# Matching a desired ionisation energy within single layers

An ionisation energy of 7.31 eV, within 0.09 eV, was sought among 12 single layers by calculating one candidate at a time with PBE0@PBE in GPAW 26.7.0. Relaxation of the crystal structures had been carried out with r2SCAN before these calculations. For each candidate, the band gap is known from previous calculations and is shown in the table below.

| candidate | band gap (eV) |
|---|---|
| Ge3Sb2O9 | 6.34 |
| Al3Se2S | 3.38 |
| AlGa3Te4 | 2.37 |
| Cd2I3Cl | 3.95 |
| Bi2Te3 | 2.09 |
| AlCl3 | 7.88 |
| AlGaTe2 | 2.64 |
| ZrHf3SeS7 | 2.70 |
| HfSnO3 | 5.44 |
| GaS | 3.95 |
| Mg2Br3Cl | 5.52 |
| Cd2I2BrCl | 4.21 |

Among single layers, a larger band gap has been found in earlier results to go mostly with a higher ionisation energy, and the choice of candidates was guided accordingly.

A value of 9.29 eV was obtained for the first candidate, AlCl3. This result is too high, so a candidate with a smaller band gap was taken next: Cd2I3Cl, with a band gap of 3.95 eV. It gave 7.37 eV. This crystal is thus the one that was looked for, and no further candidates were calculated.